Among 11 crystals of space group P3m1, we seek an elastic constant C12 of 64.83 GPa, within 1.00 GPa. Each trial is one Stillinger-Weber calculation in LAMMPS. Start from mean nearest-neighbour distance, known for each candidate from earlier calculations.

```
candidate,mean nearest-neighbour distance (Å)
ZnCdHg2Te2S2,2.538
HgCdSe2,2.623
Zn5HgTe6,2.650
ZnCd3Te2Se2,2.635
Zn5HgTe3S3,2.477
Zn5HgSe6,2.465
Zn6Te5Se,2.590
Zn5HgS6,2.350
Zn2HgS3,2.375
Cd3Hg3Te4Se2,2.714
Zn8Se3S5,2.369
```

Earlier results for crystals of space group P3m1 show mean nearest-neighbour distance and elastic constant C12 mostly moving in opposite directions: a larger mean nearest-neighbour distance, a lower elastic constant C12. The next candidate is chosen accordingly. Candidate 1 is ZnCd3Te2Se2, which gives 33.83 GPa. The result is below the target, so we move to a smaller mean nearest-neighbour distance and take Zn2HgS3, at 2.375 Å. Result: 65.49 GPa. This is the crystal sought, found after two runs.